We seek the thickness of a film with (0001) faces at which Al2O3 (R-3c) has a band gap of 4.79 eV, within 0.02 eV. The calculations use PBE in VASP. Only the following settings can be computed: 4.4, 8.7, 13.1 and 17.5 Å.

We start at 8.7 Å. The result is 4.67 eV.
The result falls short of the target. We need a second point to see the trend. At 13.1 Å, the value is 4.74 eV.
Right direction, too small a step. The next run goes further, to 17.5 Å. It returns 4.78 eV.
This is close enough. The search is complete after three runs.